The aim was to find which of 9 point defects in crystals that contain nitrogen had a maximum gap near the Fermi level of 2.710 eV, within 0.090 eV. The maximum gap near the Fermi level was calculated with LDA in SIESTA, one candidate at a time. Values of the distance to the site's neighbours, taken from earlier calculations, were available for all candidates and are listed below.

| candidate | crystal structure | defect | mean distance to neighbours (Å) |
|---|---|---|---|
| PtN2 | Pa-3 | Ir-doped, cell of 24 atoms | 2.04 |
| ZnSiN2 | R3m | 25% B | 1.46 |
| YSc2In2N5 | R-3m | 6.67% C | 2.34 |
| GaIn3N4 | P-43m | Mg-doped, cell of 32 atoms | 2.09 |
| Si3N4 | P6_3/m | 12.5% C | 1.83 |
| Sc3Al2N5 | Immm | 10% C | 2.13 |
| SiGeN2O | P2_1 | 16.7% B | 1.54 |
| AlGa2In2N5 | Imm2 | 20% C | 2.07 |
| Al2InN3 | Cmc2_1 | 16.7% O | 1.97 |

For point defects in crystals that contain nitrogen, earlier results showed that the maximum gap near the Fermi level was mostly smaller where the distance to the site's neighbours was larger. The search made use of this. YSc2In2N5 with 6.67% C was calculated first and gave 0.348 eV. Since the value was below the target, the search moved to a smaller distance to the site's neighbours with Si3N4 with 12.5% C, at 1.83 Å, which gave 2.237 eV. The result fell short of the target, and SiGeN2O with 16.7% B, whose distance to the site's neighbours was 1.54 Å, was chosen for its smaller distance to the site's neighbours. It gave 3.733 eV. After three runs, the search was closed with no crystal found. The guiding rule and the earlier results placed the distance to the site's neighbours of the wanted crystal between 1.54 Å and 1.83 Å. No candidate left to try lay in this interval. The nearest value obtained was 2.237 eV, for Si3N4 with 12.5% C.